How share of Si replaced by Sn controls the lattice parameter a of SiGe3 (R3m)

We look for the share of Si replaced by Sn that gives SiGe3 (R3m) a lattice parameter a of 6.82 Å, to within 0.02 Å. Each run is an LDA calculation in CP2K 2026.2. We may pick from 0, 33.3, 66.7 and 100 %. No other setting can be run.

First try: 33.3 %. This gives 6.89 Å.

Above target. To learn which way to move, a second run is made at 100 %. It gives 7.12 Å.

Next comes a linear estimate. The last two runs point to about 13 %. At 0 %, the closest setting, the result is 6.78 Å.

At this point the search stops. Neither 0 % nor 33.3 % is within the tolerance, although 6.82 Å lies between their results. The two are neighbours. Closest is 0 %, with 6.78 Å. Interpolating linearly gives about 12 % for the target.